### A wanted mean nearest-neighbour distance among crystals that contain indium: search notes

I look among 11 crystals that contain indium for one with a mean nearest-neighbour distance of 2.498 Å, to within 0.020 Å. Each candidate is calculated in turn with SevenNet-l3i5 in SevenNet.

For all candidates the mean atomic mass is known beforehand, as listed here:

```
candidate       structure  mean atomic mass (u)
InCoNi               P3m1                 77.48
Al3GaIn2Sb3As3         Cm                 80.86
CuInS2           P6_3/mmc                 60.62
Zn3AlInO6             R3m                 39.45
Ba2NbInO6           Fm-3m                 57.84
Li4AlGa2InO8           C2                 27.31
ZnIn4CdO8           F-43m                 54.65
Sc4InN5            I4/mmm                 36.47
GaInTe2              I222                109.94
Al2GaInS6              R3                 43.09
In2SnO5              Pnma                 53.54
```

I go by a trend from earlier results for crystals that contain indium: the ones with a higher mean atomic mass mostly also have a larger mean nearest-neighbour distance.

First candidate: Zn3AlInO6. Its mean nearest-neighbour distance comes out as 1.979 Å. That is below the target. I move to a higher mean atomic mass and take Al3GaIn2Sb3As3 (80.86 u), which gives 2.586 Å. A straight line through the last two results puts the target at a mean atomic mass of about 74.86 u. Of the candidates left, InCoNi is nearest (77.48 u), and it gives 2.562 Å. Above target, so I go to CuInS2, with a lower mean atomic mass of 60.62 u, and get 2.269 Å. Stopping the search. The rule I followed, together with the results so far, points to a mean atomic mass between 60.62 u and 77.48 u for the crystal I am after. I have no untried candidate in that window. Of everything I computed, InCoNi came closest, at 2.562 Å.